The question was at which biaxial strain in its plane the work function of VSnS4 (single layer) would reach 6.087 eV, within 0.010 eV. Calculations with r2SCAN in the unnamed plane-wave code were used to answer it. The calculations started from structures that had already been relaxed with PBEsol. Calculations could be performed at -2, -1, 0, +1 and +2 %, and at these settings alone.

At −1 %, the first calculation yielded 6.175 eV. The value was too high. Since one run alone did not indicate the direction, a second one followed at 0 %, giving 6.246 eV. By a linear estimate through the last two points, the target lay at about −2.2 %. At −2 %, the nearest setting that could be used, the result was 6.092 eV. With this value inside the tolerance, the search was complete after three runs.